**Finding the biaxial strain in the (001) plane that gives Al2Ga2As3P (P-4m2) the wanted electronic permittivity**

I want to know at which biaxial strain in the (001) plane the electronic permittivity of Al2Ga2As3P (P-4m2) comes to 9.36, within 0.01. To find out, I run r2SCAN calculations in the unnamed plane-wave code. The settings at which I am able to carry out runs are -1, -0.5, 0, +0.5 and +1 %.

I begin at -1 %, which gives 9.29. The first run sat at one end of the available settings and fell short. That leaves me settings on one side only. The next is -0.5 %, and it gives 9.32. If I draw a straight line through the last two results, it meets the target near +0.17 %. I run the closest available setting, 0 %, and obtain 9.35. With this I have reached 9.36 within the tolerance, after three runs in all.

For reference, here are all the runs from this section, in the order I carried them out.

| strain (%) | electronic relative permittivity |
|---|---|
| -1 | 9.29 |
| -0.5 | 9.32 |
| 0 | 9.35 |